Finding the share of Si replaced by Ge that gives Si (P6_3/mmc) the wanted density

Goal: the share of Si replaced by Ge that brings the density of Si (P6_3/mmc) to 2.579 g/cm³, within 0.080 g/cm³. Each run is a calculation with r2SCAN in VASP. The calculations can be set up at 0, 12.5, 50, 87.5 and 100 %, and at no other settings.

At 0 % the result is 2.318 g/cm³. The starting point was the extreme setting, and the value it produced was too low. Because no setting lies further out, the remaining candidates are all on one side. Running 50 % gives 3.929 g/cm³. A straight line through the last two runs reaches the target at about 8 %. The nearest available setting is 12.5 %, which gives 2.740 g/cm³. The search ends without a match. The target of 2.579 g/cm³ lies between the results of 0 % and 12.5 %, which are neighbours among the available settings, yet both fall outside the tolerance. 12.5 % comes closest, at 2.740 g/cm³. Interpolating linearly between the two gives about 8 % for the target.